# Control of shortest interatomic distance in TiB2 (P6/mmm) by biaxial strain in the plane normal to [001]

In this example, runs with PBE in the unnamed plane-wave code are made at different settings of biaxial strain in the plane normal to [001] until the shortest interatomic distance of TiB2 (P6/mmm) lies within 0.002 Å of 1.735 Å. Calculations are available only at the following settings: -4.64, -2.08, -1.05, -0.84, -0.5, -0.2, 0, +2, +2.07, +2.84 and +3.86 %.

Starting at 0 %, the calculation gives 1.751 Å.

Result so far: too high. Physical basis for the next step: stretching a crystal usually moves its atoms apart. Next setting: −2.08 %, giving 1.714 Å.

A straight line through the last two points puts the target near −0.899 %. We run at −0.84 %, the nearest available setting, and obtain 1.736 Å.

Since this value is within the tolerance, no further run is needed. In total, the search took three runs.